For HfSiC2 (P6_3mc), we seek the pressure that brings the change in volume per atom to −1.29 %, allowing a deviation of 0.20 %. The values come from SIESTA calculations with WC. Calculations are available at 2.5, 5, 7.5 and 10 GPa and at no other settings.

At 10 GPa, the starting point, the result is −5.08 %. The first run was placed at one end of the range of settings, and its result came out too low. Only settings on one side are left to try, so the search moves to 7.5 GPa, which gives −3.91 %. According to a straight line through the two most recent results, the target lies at about 1.9 GPa. Since the nearest setting available is 2.5 GPa, the next run is made there and gives −1.39 %. The target of −1.29 % is thereby met within the tolerance, after three runs in all.